### Finding the pressure that gives WN (WC type) the wanted minimum optical phonon frequency

Goal: find the pressure that brings the minimum optical phonon frequency of WN (WC type) to 462.74 cm⁻¹ within 3.00 cm⁻¹, using PET-MAD-S 1.6 calculations in UPET 0.3.1. Only the following settings can be run: 0, 4, 8 and 16 GPa.

A first calculation at 0 GPa yields 397.53 cm⁻¹. I began at one end of the available settings. The value was too low, so the only settings left to try were on one side, and I continued with 4 GPa. It gave 414.45 cm⁻¹. From the last two runs, a linear estimate points to about 15.4 GPa, so I chose 16 GPa as the nearest available setting. It gives 462.05 cm⁻¹. That is within tolerance, so I stopped there.

The table below lists every run described above, in the order I made them.

```
pressure (GPa),min. optical phonon at Γ (cm⁻¹)
0,397.53
4,414.45
16,462.05
```